Finding the share of P replaced by N that gives BP (zinc blende) a chosen volume per atom

The task here is to find the share of P replaced by N that brings the volume per atom of BP (zinc blende) to 10.3 Å³, with a tolerance of 0.3 Å³. The answer comes from calculations with PET-OMat-S using UPET. Calculations are available only at the following settings: 0, 25, 50, 75 and 100 %.

We start at 100 % and obtain 5.9 Å³. Since the first run already sat at one end of the range of settings and its value was too low, the remaining candidates all lie on one side of it. Of these, 75 % comes next, and it gives 7.4 Å³.

From a straight line through the two most recent results, the target lies at about 27 %. So the next run is at 25 %, the nearest available setting. It gives 10.2 Å³. This lies close enough to the target, and we stop here.

All the runs discussed so far appear in the table below, listed in the order they were done.

| share replaced (%) | volume per atom (Å³) |
|---|---|
| 100 | 5.9 |
| 75 | 7.4 |
| 25 | 10.2 |